This search goes through 9 crystals of three elements to find one with a density of 6.50 g/cm³ within 0.20 g/cm³. The calculations use PBEsol in Quantum ESPRESSO 7.5, one crystal at a time. To guide the choice, the table below gives the known mean atomic mass of every candidate.

```
candidate                  mean atomic mass (u)
Sc5TiN6 (P-3m1)                            29.7
BaGeO3 (R-3m)                              51.6
Al2GaSb3 (P3m1)                            81.5
NaSbO3 (P4/mbm)                            38.5
RbMgF3 (cubic perovskite)                  33.4
FeNi2Pt (Pmma)                             92.1
HfVSe4 (Cmmm)                              90.9
Ti2Al2Cu (R3m)                             42.6
Co3NiGe4 (R3)                              65.8
```

In earlier results for crystals of three elements, crystals with a higher mean atomic mass were mostly found to have a higher density. This is taken into account when selecting the next candidate.

1. The search begins with Ti2Al2Cu. Its calculated density is 4.59 g/cm³.
2. That is below the target, so we choose Co3NiGe4, whose mean atomic mass of 65.8 u is higher. It gives 9.05 g/cm³.
3. Following a straight line through the last two results, the target should lie near a mean atomic mass of 52.5 u. The closest remaining candidate, BaGeO3 at 51.6 u, gives 6.61 g/cm³.

This crystal is the one sought, and the search ends with three runs in total.